**Effect of biaxial strain in the (001) plane on the volume per atom of LuYNi4Si4 (C2/m)**

This search finds the biaxial strain in the (001) plane that brings the volume per atom of LuYNi4Si4 (C2/m) to 14.484 Å³, with a tolerance of 0.030 Å³. All runs were done with PBEsol in VASP. Only the settings -1.5, -0.75, 0, +0.75 and +1.5 % can be used here, so any value in between has to be judged from these runs.

At 0 %, the result is 14.335 Å³.

The current value is too low, and stretching a crystal usually gives it more volume. This points to +0.75 % as the next setting. The run gives 14.470 Å³.

This falls inside the tolerance, so no further runs are needed. In total the search took two runs.